Among 11 films with (111) faces, one with an ionisation energy of 6.237 eV, within 0.100 eV, was sought. The ionisation energy was calculated for one candidate at a time with GPAW 26.7.0 at the HSE06@PBE level. The geometries used were obtained from a preceding relaxation with PBEsol.

The candidates are listed below together with their band gap, taken from earlier calculations.

| candidate | crystal structure | film | band gap (eV) |
|---|---|---|---|
| Na3AgO2(111) | – | 13 Å, Ag at the surface | 1.5 |
| SrF2(111) | fluorite | 6.6 Å | 8.4 |
| Na4Ag2S3(111) | – | 11 Å, Ag at the surface | 1.8 |
| Cs2TeI6(111) | Fm-3m | 6.7 Å | 2.3 |
| Si(111) | diamond | 18.8 Å, H-capped | 1.4 |
| PbF2(111) | fluorite | 13.6 Å | 5.6 |
| Cs2ZrI6(111) | Fm-3m | 6.7 Å | 3.2 |
| Cs2TeCl6(111) | Fm-3m | 18.1 Å | 3.5 |
| K2Na4S3(111) | – | 11 Å, K at the surface | 2.2 |
| Cs2SnBr6(111) | Fm-3m | 6.2 Å | 2.9 |
| CaCl2(111) | fluorite | 7.6 Å | 6.6 |

Among films with (111) faces, a larger band gap has mostly been found together with a higher ionisation energy in earlier results. The choice of the next candidate is guided by this.

The first candidate was Si(111), for which an ionisation energy of 5.041 eV was obtained. Since the last result was too low, a candidate with a larger band gap was taken. For Cs2ZrI6(111) (3.2 eV), 6.281 eV was obtained. This crystal meets the tolerance and is recorded as the result of the search, which required two runs.